Among 13 crystals of space group Amm2, the aim is to find one with a formation energy of −1.651 eV/atom, within 0.100 eV/atom. The formation energy is calculated with PBEsol in VASP 6.6.1, one candidate at a time. The table below lists the candidates together with their mean atomic mass, which is already known.

```
candidate      mean atomic mass (u)
CsAg2IBrCl                    98.48
Zr4In2FeCo2Ni                 82.69
Ti5NiSi2B                     40.56
Gd2SiGe                      103.80
BaCdSn2                      121.79
CaZn2CdO4                     43.41
KInCu2O4                      43.13
Sr2Fe4P3Br3                   60.94
KZr2TiO6                      36.54
ZnCdGe4O10                    39.27
HfTi3O8                       37.51
SrTaSi2Sn2                    93.69
Al3GaSb4                      79.71
```

Among crystals of space group Amm2, the mean atomic mass and the formation energy mostly rise together, according to earlier results. The search uses this relation.

Gd2SiGe is calculated first. The result is −0.895 eV/atom.

This result is too high. A crystal with a lower mean atomic mass is taken next. This is Al3GaSb4, with a mean atomic mass of 79.71 u, and it gives −0.109 eV/atom.

Contrary to the expected trend, Al3GaSb4 takes the value further from the target. This shows that the mean atomic mass is not the only factor. The search continues. Since the result is too high, a candidate with a lower mean atomic mass is chosen. KZr2TiO6 has a mean atomic mass of 36.54 u and gives −2.820 eV/atom.

A linear estimate based on the two most recent results suggests a mean atomic mass of about 55.16 u. The nearest remaining crystal is Sr2Fe4P3Br3, whose mean atomic mass is 60.94 u. It gives −0.611 eV/atom.

A straight line through the last two results puts the target at a mean atomic mass of about 49.45 u. Of the remaining candidates, CaZn2CdO4 comes nearest, with 43.41 u. It gives −1.684 eV/atom.

With this result the sought crystal is found. The search is complete.